This work finds, by PBEsol calculations with VASP, the biaxial strain in the (10-10) plane for which the mean nearest-neighbour distance of FeCu (WC type) equals 2.4464 Å to within 0.0040 Å. Runs are available at -3, -2, -1 and 0 % and at no intermediate values.

At -3 %, the initial calculation yields 2.3989 Å.
At this stage the result is too low. It is known that stretching a crystal usually moves its atoms apart. The search therefore moves to -1 %, which yields 2.4484 Å.
Since this matches the target of 2.4464 Å within the tolerance, no further runs are needed.